The question for this entry: which of 12 crystals of space group P4/mmm has a formation energy of -0.5550 eV/atom, within 0.0900 eV/atom? We calculate the formation energy with r2SCAN in the unnamed code, one candidate at a time. From earlier calculations we already know the mean nearest-neighbour distance of every candidate. Here they are:

```
candidate   mean nearest-neighbour distance (Å)
HfTi2Pb3O9                                2.133
HfTiGe2O6                                 2.099
Al5Cu3Pt2                                 2.596
Fe4Co3Pt                                  2.468
Al2RhRu                                   2.569
Ti2AlRu                                   2.678
HfTiN2                                    2.197
HfZnBi                                    3.048
Zr2TiZn                                   2.942
AlCu2W                                    2.549
GaAlAs2                                   2.646
CaMgHf2P4                                 2.667
```

Earlier results tell us that for crystals of space group P4/mmm, the formation energy is mostly higher when the mean nearest-neighbour distance is larger. That guides the choice here.

First up is Al2RhRu, with a result of -0.9810 eV/atom. That is too low, so next we take a crystal with a larger mean nearest-neighbour distance: CaMgHf2P4, whose mean nearest-neighbour distance is 2.667 Å. It gives -1.1061 eV/atom. With CaMgHf2P4 we went further from the target instead of closer. The mean nearest-neighbour distance clearly does not decide everything, but we continue. Since we fell short, we look for a larger mean nearest-neighbour distance. Zr2TiZn, at 2.942 Å, gives -0.1205 eV/atom. The result is above the target. We move to a smaller mean nearest-neighbour distance and pick Ti2AlRu (2.678 Å), which gives -0.5601 eV/atom. That is within the tolerance, so this is the crystal we were looking for.